**A scan over the share of Li replaced by Na to reach a wanted lattice parameter a for Li2S (antifluorite)**

Using UPET 0.3.1 with PET-OMAD-S, we search for the share of Li replaced by Na at which Li2S (antifluorite) has a lattice parameter a of 6.53 Å, to within 0.04 Å. Runs can be done at 0, 25, 50, 87.5 and 100 %, but not at any setting in between or beyond.

We start at 50 % and get 6.15 Å.

The value is below the target, but one run alone cannot tell us which way to move. A second run at 0 % gives 5.65 Å.

A straight line through the last two runs reaches the target at about 88 %. The nearest available setting is 87.5 %, which gives 6.42 Å.

The change helped, just not enough, so we push on to 100 %. The result there is 6.51 Å.

That meets the target of 6.53 Å. The search is complete after four runs.